Matching a wanted minimum direct gap among crystals that contain tin

Among 11 crystals that contain tin, one is sought whose minimum direct gap is 1.61 eV, within 0.10 eV. Each candidate is calculated in turn, using HSE06@PBE in GPAW 26.7.0. The geometry of each crystal was relaxed beforehand, using rVV10. The following table gives the mean atomic mass of every candidate. This property is known in advance.

| candidate | structure | mean atomic mass (u) |
|---|---|---|
| SnSO4 | Pnma | 35.79 |
| SnPb3O4 | I4mm | 100.54 |
| Ge6Sn2Te3Se5 | Pm | 90.68 |
| Ge4Sn4Te9S3 | P1 | 100.50 |
| SrSnO2 | Cmc2_1 | 59.58 |
| SnSeS | P3m1 | 76.58 |
| BaSnBr4 | P4/nmm | 95.94 |
| GeSn3O4 | Cm | 61.59 |
| GeSnSb4S8 | C2/m | 66.78 |
| Sn2Pb6Te3Se5 | Pm | 141.14 |
| GeSnBi4Te8 | P-1 | 146.29 |

The choice is guided by earlier results. For crystals that contain tin, those with a higher mean atomic mass mostly show a smaller minimum direct gap.

The search starts with Ge6Sn2Te3Se5. It gives 0.91 eV. This is too low. So the next candidate should have a lower mean atomic mass. It is SnSeS, with a mean atomic mass of 76.58 u. It gives 1.55 eV. That matches the target. No further crystal needs to be checked.